Dependence of the in-plane stress of Pt8Si5Ge3 (Pm) on biaxial strain in the (001) plane

The aim was to find the biaxial strain in the (001) plane at which the in-plane stress of Pt8Si5Ge3 (Pm) reached -0.607 GPa, within 0.100 GPa. This was determined by calculations with SevenNet-l3i5 in SevenNet 0.13.0. The calculations were restricted to -1, -0.5, +0.5 and +1 %, and no other settings were available.

The initial setting was +1 %, for which 1.148 GPa was obtained.

The current value was too high, and because more stretching needs more tensile stress, the search turned to the side this implied. At -0.5 % the result was -0.594 GPa. As this was within the tolerance, the search stopped at that point.